This section asks one question. What strain along [001] under uniaxial stress gives In (I4/mmm) a density of 7.190 g/cm³, within 0.004 g/cm³? Runs with r2SCAN in VASP 6.6.1 settle it. We can compute results at 0, +1, +2 and +3 %, and at no other setting.

A first run at 0 % gives 7.249 g/cm³. The value so far is too high. It is known that stretching a crystal usually lowers its density. The next run therefore used +2 % and gave 7.191 g/cm³. This is within the tolerance, and the search ends.